**Matching a required formation energy within crystals of space group Immm**

Goal: pick, from 12 crystals of space group Immm, a crystal with a formation energy of -1.9410 eV/atom within 0.0700 eV/atom. The formation energy comes from LDA runs in SIESTA, one candidate at a time. The following table gives the mean nearest-neighbour distance of the candidates, taken from earlier calculations.

```
candidate  mean nearest-neighbour distance (Å)
VPd2                                      2.64
Co2PtSi6                                  2.31
KIn2Cl3                                   3.05
Zr3CN2                                    2.28
Co2PdSi6                                  2.31
Co2NiSi6                                  2.28
Cd2HgF6                                   2.30
HfNb3O8                                   2.02
Co2IrSi6                                  2.31
NiRu2Si6                                  2.32
NbPd2                                     2.76
TaPd2                                     2.74
```

Among crystals of space group Immm, those with a larger mean nearest-neighbour distance mostly have a higher formation energy, according to earlier results. We use this to choose the next candidate.

The first candidate is TaPd2, with a formation energy of -0.5148 eV/atom. The result exceeds the target. We move to a smaller mean nearest-neighbour distance and take Zr3CN2 (2.28 Å), which yields -1.9799 eV/atom. The result lies within the tolerance, so this is the crystal we look for, found after two runs.